Runs with PBE in FLEUR MaX-R8.1 are used to find a crystal with an effective electron mass of 0.338 mₑ, within 0.020 mₑ. There are 12 crystals of two elements to choose from, and they are calculated one at a time. These calculations start from structures relaxed with PBEsol.

The minimum direct gap of each candidate is known from earlier calculations. The table lists these values.

```
candidate	structure	minimum direct gap (eV)
BN	zinc blende	8.9
HfO2	fluorite	3.8
Cu2Se	Pn-3m	1.7
BP	zinc blende	3.4
ZnTe	zinc blende	1.3
PbS	rock salt	0.3
BAs	zinc blende	3.3
CaS	rock salt	3.1
MgF2	rutile	7.1
TiO2	I4_1/amd	2.5
BeSe	zinc blende	4.4
Si5Sn3	P-43m	0.6
```

For crystals of two elements, earlier results link minimum direct gap and effective electron mass. A higher value of one mostly comes with a higher value of the other. The choice of candidates follows this.

The first candidate is PbS. Its effective electron mass comes out as 0.134 mₑ.

This is below the target. The next crystal is CaS, whose minimum direct gap of 3.1 eV is larger. It gives 0.411 mₑ.

By a straight line through the last two points, the target lies near a minimum direct gap of 2.4 eV. Of the candidates left, TiO2 is closest, with 2.5 eV. It yields 0.582 mₑ.

The result for TiO2 departs from the expected trend. The minimum direct gap does not account for everything. Further candidates follow. We are above the target. So we look for a smaller minimum direct gap. Si5Sn3, at 0.6 eV, gives 0.172 mₑ.

The straight line through the last two results points to a minimum direct gap of about 1.4 eV. The next candidate is ZnTe, at 1.3 eV. Its value is 0.090 mₑ.

Contrary to the rule of thumb, ZnTe moved the result away from the target. Other factors besides the minimum direct gap play a part. The search goes on from here. We need a higher result, so we take Cu2Se, with a larger minimum direct gap of 1.7 eV. The calculation gives 0.349 mₑ.

The target of 0.338 mₑ is reached within the tolerance. This crystal is the answer, found after six runs.